**Number of layers as a handle on the minimum direct gap of WMoTe4 (Cm)**

What we want is the number of layers at which WMoTe4 (Cm) has a minimum direct gap of 1.159 eV, give or take 0.020 eV. To find it, we run PBE+D3(BJ) calculations in the unnamed code. Before guessing, remember that the setting can only be 1, 2, 3 and 4 layers, because those are the runs we are able to do.

Our first run is at 4 layers, and it returns 0.860 eV. Because the first run used an extreme setting and undershot, every remaining candidate lies on the same side. Next up is 3 layers, and it comes out at 0.952 eV.

Since the step was in the right direction but too small, 1 layer is next, and it gives 1.163 eV. That is within the tolerance, so we stop.